From 13 point defects in crystals that contain sulfur, a crystal with a change in volume per atom of -1.808 %, within 0.300 %, is to be found. Candidates are calculated singly with r2SCAN+D3(BJ)-ATM in the unnamed plane-wave code. Values of distance to the site's neighbours already calculated for the candidates are collected in the following table.

| candidate | crystal structure | defect | mean distance to neighbours (Å) |
|---|---|---|---|
| WMo3SeS7 | P3m1 | I-doped, cell of 48 atoms | 2.80 |
| ZrSeS | C2/m | 25% N | 2.06 |
| NbMoSe2S2 | P-6m2 | 5.56% Bi | 2.86 |
| TaWMoS6 | P3m1 | Te-doped, cell of 36 atoms | 2.71 |
| WMo3S8 | Pmm2 | Sb-doped, cell of 24 atoms | 2.77 |
| BiAs2S4 | P1 | Ge-doped, cell of 28 atoms | 2.47 |
| Bi3Te2S | P-3m1 | Se-doped, cell of 48 atoms | 2.89 |
| HgS | zinc blende | Si-doped, cell of 54 atoms | 2.17 |
| GaS | R-3m | Bi-doped, cell of 52 atoms | 2.63 |
| NbS2 | CdI2 type | Se-doped, cell of 27 atoms | 2.60 |
| ScS | rock salt | Y-doped, cell of 54 atoms | 2.68 |
| Hf2TeSe2S | P3m1 | 25% I | 2.93 |
| PdSeS | Pca2_1 | P-doped, cell of 24 atoms | 2.32 |

Among point defects in crystals that contain sulfur, a larger distance to the site's neighbours has mostly been found together with a larger change in volume per atom in earlier calculations, and the search is guided accordingly. For P-doped PdSeS, the first candidate, the change in volume per atom comes out as -4.584 %. This is too low, so a crystal with a larger distance to the site's neighbours is taken next: Bi-doped GaS, with 2.63 Å. It gives 1.810 %. The linear estimate based on the last two results is a distance to the site's neighbours of 2.45 Å. Ge-doped BiAs2S4, with 2.47 Å, is the closest candidate left, and -0.696 % is obtained. The search was ended without a match. From the results obtained and the rule applied in the search, the wanted crystal is expected to have a distance to the site's neighbours between 2.32 Å and 2.47 Å, but none of the untried candidates falls in this range. The closest value was found for Ge-doped BiAs2S4, at -0.696 %.